For Zn2SeS (R3m), the aim was to find the pressure at which the lattice parameter c reaches 18.7984 Å, to within 0.0200 Å. The calculations were made with PBEsol in GPAW. The calculations can only be carried out at 0, 1.5, 3 and 4.5 GPa, so the answer is limited to these settings.

I began at 4.5 GPa, which gave 18.7015 Å. With the result too low, I relied on the fact that pressure usually shortens the lattice parameters. That points towards 1.5 GPa, which gave 18.9206 Å.

The last two runs, joined by a straight line, suggest about 3.2 GPa. At 3 GPa, the nearest setting available, the result was 18.8065 Å. With this result the target is met within the tolerance, after three runs.